### Finding the pressure that gives K2TeBrF6 (Fm-3m) a set lattice parameter a

GPAW 26.7.0 calculations with r2SCAN guide the search. The target is a lattice parameter a of 9.52 Å for K2TeBrF6 (Fm-3m), within 0.03 Å. We vary the pressure. We can run the calculation only at 0, 1, 2, 3 and 4 GPa.

At 0 GPa the calculation gives 9.84 Å. Here pressure usually shortens the lattice parameters. Our result is too high, so 1 GPa is the sensible next step. It yields 9.66 Å. A straight line through the last two runs reaches the target at about 1.8 GPa. The nearest available setting is 2 GPa. It gives 9.52 Å. That is close enough to 9.52 Å, and we stop here after three runs.